NbC (rock salt): finding the pressure that gives a chosen shear modulus

Which pressure brings the shear modulus of NbC (rock salt) to 135.4 GPa, within 0.8 GPa? Calculations with PET-OMAD-S, carried out in UPET, settle this. Runs are possible at 0, 2.5, 5 and 7.5 GPa and at no other setting.

We begin at 5 GPa. The result is 143.1 GPa.

The first result is too high. A second run at 0 GPa is needed to see the trend, and it gives 133.9 GPa.

The results at 0 GPa and 5 GPa bracket the target. A run at 2.5 GPa, which lies between them, yields 138.1 GPa.

The settings 0 GPa and 2.5 GPa are neighbours in the list of those available. The target of 135.4 GPa lies between their results. Neither result falls within the tolerance. The closer of the two is 0 GPa, with 133.9 GPa. A straight line between the two results reaches the target at about 0.9 GPa.

For reference, the next table records every run in this section. The rows follow the order in which the runs were made.

| pressure (GPa) | shear modulus (GPa) |
|---|---|
| 5 | 143.1 |
| 0 | 133.9 |
| 2.5 | 138.1 |